Calculations with SevenNet-0, carried out in SevenNet, are used to find the strain along [0001] under uniaxial stress that brings the density of Ge3N4 (P31c) to 5.06 g/cm³, within 0.01 g/cm³. Of all possible settings, only 0, +1.2, +2.4 and +3.6 % are covered by calculations.

A first calculation at +3.6 % returns 5.00 g/cm³. It is known that stretching a crystal usually lowers its density. With the current value too low, the next run uses +2.4 % and yields 5.03 g/cm³. The last two runs, joined by a straight line, point to roughly +1.2 %. +1.2 % is the closest setting available and yields 5.06 g/cm³. With that, the result lies within the tolerance, and the search stops after three runs.